At which pressure does the mean nearest-neighbour distance of Al (fcc) attain 2.797 Å, within a tolerance of 0.005 Å? This question is addressed by rSCAN calculations in GPAW. Calculations could be carried out only at 0, 3, 6 and 12 GPa.

An initial calculation at 0 GPa yields 2.828 Å.

The value obtained so far is too high. Since pressure usually brings the atoms closer together, the next run used 3 GPa, which gave 2.799 Å. With this result inside the tolerance, the search is complete after two runs in total.